In this example we search among 9 crystals that contain copper. The goal is a Debye temperature of 290 K, within 6 K. We run EAM calculations in LAMMPS, one candidate after another.

Before starting, look at the mean atomic mass. The table gives it for all candidates.

| candidate | structure | mean atomic mass (u) |
|---|---|---|
| Co3Cu5 | P-6m2 | 61.8 |
| CoCu3 | Pmmm | 62.4 |
| CoCu2Pt | P4mm | 95.3 |
| Cu6Au | R-3m | 82.6 |
| CoNi3Cu4 | R3m | 61.1 |
| FeCoNiCu | Pmn2_1 | 59.3 |
| AlCuPt6 | P4/mmm | 157.6 |
| CoCu2Ag | P4/mmm | 73.5 |
| Al3CuAg | R3m | 50.5 |

For crystals that contain copper, a higher mean atomic mass mostly goes with a lower Debye temperature. Earlier results show this. It helps us pick the next candidate.

Our first choice is Cu6Au. For it we obtain 222 K. The target is higher than this. We move to a crystal with a lower mean atomic mass. That is Al3CuAg, at 50.5 u. The result is 335 K. By a straight line through the last two points, the target lies near 63.3 u in mean atomic mass. CoCu3 (62.4 u) is nearest and gives 367 K. Here the rule of thumb fails. CoCu3 moved us away from the target. The mean atomic mass does not explain everything. We continue. Since the value exceeds the target, the next candidate is CoCu2Ag, whose mean atomic mass is higher at 73.5 u. Its result is 288 K. Here we have found the crystal we were looking for. No more candidates need checking.